Which of the crystals of space group P4/mmm that contain platinum has the wanted density of states near the Fermi level?

Using LDA calculations in GPAW, one crystal at a time, we look among 10 crystals of space group P4/mmm that contain platinum for a density of states near the Fermi level of 0.390 states/eV per atom, within 0.007 states/eV per atom. The crystal structures used here had been relaxed beforehand with another method, r2SCAN. The table below gives the mean atomic mass of each candidate, which is known in advance.

<table>
<tr><th>candidate</th><th>mean atomic mass (u)</th></tr>
<tr><td>CdPtTeSe</td><td>128.52</td></tr>
<tr><td>Al4Ni3Pt</td><td>59.89</td></tr>
<tr><td>TiAlPt2</td><td>116.25</td></tr>
<tr><td>ZnPtTeSe</td><td>116.76</td></tr>
<tr><td>GaPt6Pb</td><td>180.93</td></tr>
<tr><td>HgPtTeSe</td><td>150.56</td></tr>
<tr><td>PtPbTeSe</td><td>152.21</td></tr>
<tr><td>GaPt6Bi</td><td>181.15</td></tr>
<tr><td>Al5Pt</td><td>55.00</td></tr>
<tr><td>Al3Pt</td><td>69.01</td></tr>
</table>

Earlier results give a useful hint here. For crystals of space group P4/mmm that contain platinum, a higher mean atomic mass mostly goes together with a higher density of states near the Fermi level, so we can use the mean atomic mass of each candidate to guide the choice.

The first candidate is TiAlPt2, and its density of states near the Fermi level comes out as 0.735 states/eV per atom. The value lies above the target, so the next candidate should have a lower mean atomic mass. We take Al5Pt, with 55.00 u, and obtain 0.394 states/eV per atom. This is the crystal we were looking for, and it took two runs to find it.